The shear modulus of 9 crystals of space group I4mm is computed candidate by candidate at the PET-OMat-S level in UPET until a value of 103.61 GPa within 4.00 GPa is obtained. For each candidate, the mean nearest-neighbour distance obtained in earlier calculations is summarised in the table below.

| candidate | mean nearest-neighbour distance (Å) |
|---|---|
| Ta4CrRu3N4 | 2.14 |
| HfTiVN3 | 2.07 |
| Ta4SeS3N4 | 2.31 |
| Zn2Fe3RuGe2 | 2.49 |
| ZrTi2CN2 | 2.12 |
| Ti2MoCN2 | 2.09 |
| BaNi2AsP | 2.50 |
| YSc2In2N5 | 2.28 |
| Mn2Fe2Co | 2.43 |

For crystals of space group I4mm, it is known from earlier results that the shear modulus is mostly lower where the mean nearest-neighbour distance is larger. This relation is applied when candidates are chosen.

For ZrTi2CN2, chosen as the starting candidate, the shear modulus is found to be 158.95 GPa.

The result lies above the target, and the next candidate is therefore Ta4SeS3N4, whose mean nearest-neighbour distance is larger at 2.31 Å. A value of 82.46 GPa is obtained.

A linear estimate from the last two results puts the target near a mean nearest-neighbour distance of 2.26 Å. The nearest remaining candidate, YSc2In2N5, with 2.28 Å, yields 104.00 GPa.

The target of 103.61 GPa is thus met by this crystal, and no further candidates were examined.